Candidate selection for a required net spin moment per atom among films that contain cobalt

This memo sets out a search among 9 films that contain cobalt for a net spin moment per atom of 1.429 μB within 0.070 μB, calculating one candidate at a time with PBEsol in GPAW 26.7.0. The density of states near the Fermi level of each candidate is known from earlier calculations and is listed below.

```
candidate      crystal structure                    film  DOS within 0.2 eV of the Fermi level (states/eV per atom)
FeCoNi(11-20)               P3m1                   3.7 Å                                                       1.32
CoNi4(001)                  C2/m                   5.2 Å                                                       1.52
CoNi2Pd(001)                   –  9 Å, Co at the surface                                                       1.51
Al2CoCu(110)              P4/mmm                   6.1 Å                                                       0.57
CoAg(11-20)              WC type                   4.0 Å                                                       0.99
CoO(001)               rock salt                  12.5 Å                                                       1.53
MnAlCoSn(110)                  –  8 Å, Sn at the surface                                                       0.72
Fe4Co(110)                  I4/m                   4.4 Å                                                       1.13
VAlFeCo(110)               F-43m                   4.0 Å                                                       0.90
```

Among films that contain cobalt, a higher density of states near the Fermi level has generally gone with a larger net spin moment per atom in earlier results, and the search is steered accordingly. First candidate: CoNi2Pd(001), giving a net spin moment per atom of 0.889 μB. The value falls short of the target. We therefore moved to CoO(001), whose density of states near the Fermi level is higher at 1.53 states/eV per atom, and obtained 1.465 μB. The result lies within tolerance of the target of 1.429 μB, so the search closes with this crystal.